### Search over biaxial strain in the (001) plane for a target volume per atom of Cd3HgTe2Se2 (Pmm2)

For Cd3HgTe2Se2 (Pmm2), I searched for the biaxial strain in the (001) plane that brings the volume per atom to 29.549 Å³ ± 0.030 Å³. All runs used LDA in GPAW. My runs are restricted to a fixed set of settings, namely -3, -2, -1 and 0 %.

At -1 %, the first result was 29.732 Å³. The value so far is too high. Since stretching a crystal usually gives it more volume, I moved to -2 %, which gave 29.559 Å³. The result lies within the tolerance of the target, so no further runs are needed.